### Selection among crystals of two elements by density

To identify which of 11 crystals of two elements has a density of 2.97 g/cm³ within 0.20 g/cm³, we compute the density of individual candidates sequentially with PBE in the unnamed plane-wave code.

For every candidate, the mean atomic mass is available beforehand and is summarized in the table.

```
candidate	mean atomic mass (u)
ScSi2 (I4/mmm)	33.7
BaIr3 (Cu3Au type)	178.5
Te3Se (P6_3/mmc)	115.4
VO2 (rutile)	27.6
RbAl2 (P6/mmm)	46.5
BN (zinc blende)	12.4
MnH4 (Fm-3m)	11.8
MoTe2 (Cmmm)	117.0
SnH (P4/mmm)	59.9
Rb4Br3 (Pm-3m)	83.1
Mg8H (Imm2)	21.7
```

Among crystals of two elements, previous calculations indicate that a higher mean atomic mass generally accompanies a higher density, and the selection is made accordingly.

We begin with VO2, for which the density comes out as 4.62 g/cm³.

The value lies above the target. The next candidate, MnH4, has a lower mean atomic mass of 11.8 u and gives 2.98 g/cm³.

Accordingly, this is the crystal in question, and the search ends here.